HSE06@PBE calculations in GPAW 26.7.0 locate the thickness of a film with (10-10) faces that gives AlN (wurtzite) a band gap of 3.842 eV, within 0.010 eV. The crystal structures come from an earlier relaxation with r2SCAN. The setup permits calculations at 8.1, 10.8, 13.6 and 16.3 Å and at no other settings.

The first run, at 10.8 Å, gives 3.946 eV. Too high. Since one point does not fix the direction, a second run at 8.1 Å follows and yields 3.835 eV. That meets the target of 3.842 eV within the tolerance, and the search stops.